There are 12 candidates, all crystals that contain nickel. The goal is a density of 10.325 g/cm³, with a tolerance of 0.100 g/cm³. Calculations use PBEsol in VASP, one crystal at a time.

Each candidate's mean atomic mass is listed below. No calculation is needed for it.

```
candidate             mean atomic mass (u)
Ni3RuSi3Ge (Pm)                         54
Fe2NiPdB4 (Pm)                          40
FeCo6Ni (Pm)                            59
NiCuPdSn (Pmmm)                         87
Co6NiPdSi8 (R3)                         46
TiCoNiSi6 (P3m1)                        37
AlNiCuRu (P4mm)                         63
In2Ni3Sb (P6/mmm)                       88
MnCoNi2 (R3m)                           58
Fe2CoNi (P3m1)                          57
MnAl5Co2Ni2 (P4/mmm)                    43
AlNi2Cu (Pmm2)                          52
```

Among crystals that contain nickel, a higher mean atomic mass mostly goes with a higher density. Earlier results show this. The choice of candidate follows it.

AlNi2Cu is calculated first. It gives 7.623 g/cm³. The result is too low. Next is NiCuPdSn, with a higher mean atomic mass (87 u). It gives 10.317 g/cm³. The result matches 10.325 g/cm³. This crystal is the answer.